Our search covers 8 crystals with the cubic Laves structure. The target is a melting point of 1099.0 K with a tolerance of 20.0 K. Each step is one calculation with r2SCAN in VASP 6.6.1. A machine-learned potential gave a first melting point, which was then corrected to r2SCAN.

Before we begin, it helps to see what is known. Earlier calculations give the following formation energies for the candidates.

| candidate | formation energy (eV/atom) |
|---|---|
| CaPd2 | −0.7203 |
| LaAl2 | −0.5485 |
| LaMg2 | −0.1560 |
| ZrZn2 | −0.3226 |
| YIr2 | −0.9021 |
| YAl2 | −0.5949 |
| SrPd2 | −0.6655 |
| CaAl2 | −0.3596 |

For crystals with the cubic Laves structure, earlier results suggest a pattern. Where the formation energy is higher, the melting point is mostly lower. We let this guide the search.

We begin with SrPd2. Its melting point comes out as 1516.2 K. That is too high, so next we pick a crystal with a higher formation energy: CaAl2, at −0.3596 eV/atom. It gives 1436.7 K. Too high. To bring the value down, we move to a higher formation energy. The next candidate is LaMg2 with −0.1560 eV/atom, and it gives 1098.5 K. We are now within the tolerance, so this is the crystal the search was meant to find.